For 10 crystals of space group C2/m, the question is which one has a formation energy of −1.90 eV/atom, give or take 0.07 eV/atom. The formation energy of each candidate is calculated in turn with PBE in Quantum ESPRESSO.

From earlier calculations, the candidates have the following values of the mean nearest-neighbour distance.

```
candidate  mean nearest-neighbour distance (Å)
Sr2SnPbO6                                2.185
CaV2O6                                   1.789
ZrTiZn2O6                                1.960
NbW2Si6                                  2.643
Na2VPtO4                                 1.948
ScAlCu2O4                                1.896
NaBiO2                                   2.204
Zr2Hf3N5                                 2.260
Hf3SnO8                                  2.092
TiO2                                     1.863
```

For crystals of space group C2/m, earlier results suggest that the formation energy is mostly higher where the mean nearest-neighbour distance is larger. Candidates are chosen with this in mind.

1. The first candidate is Hf3SnO8, and its formation energy comes out as −2.97 eV/atom.
2. The result falls short of the target. Moving to a larger mean nearest-neighbour distance, the next candidate is Zr2Hf3N5 (2.260 Å), which gives −1.74 eV/atom.
3. A linear estimate from the last two results gives a mean nearest-neighbour distance of about 2.238 Å. With 2.204 Å, NaBiO2 is the closest of the remaining crystals, and it yields −1.25 eV/atom.
4. The result for NaBiO2 moved away from the target, against the rule of thumb, so mean nearest-neighbour distance is not all that counts. The search goes on. With the result too high, Sr2SnPbO6 follows, having a smaller mean nearest-neighbour distance of 2.185 Å. It gives −1.94 eV/atom.

The search ends here, since this crystal meets the target of −1.90 eV/atom.